**Screening crystals of three elements by effective hole mass**

The task is to find, among 12 crystals of three elements, the one with an effective hole mass of 2.0 mₑ within 0.1 mₑ. Calculations with GLLB-SC in GPAW treat the candidates one by one. Before these calculations, a relaxation with r2SCAN fixed the crystal structures.

The following table gives the minimum direct gap of each candidate from earlier calculations.

```
candidate  structure  minimum direct gap (eV)
ZnGa2Se4         I-4                      2.6
Be4TeSe3       P-43m                      3.4
HfSiC2           R3m                      2.5
Y2CdS4        spinel                      2.5
CaAs2C          R-3m                      1.3
Ge3SnO8         C2/m                      3.2
GaAgTe2        I-42d                      0.8
Si3Ge5Sn2       Imm2                      0.6
HfSn3O8         Cmmm                      4.2
B3As2N          Imm2                      0.9
TiRuO3           R3c                      1.2
YGaN2          P-4m2                      2.7
```

In earlier results for crystals of three elements, the effective hole mass is mostly larger when the minimum direct gap is larger. The candidates are chosen with this in mind. ZnGa2Se4 comes first and gives 0.4 mₑ. The result falls short of the target. The search moves to a larger minimum direct gap and takes HfSn3O8 (4.2 eV), which gives 2.0 mₑ. This crystal meets the target of 2.0 mₑ, so no further candidate follows.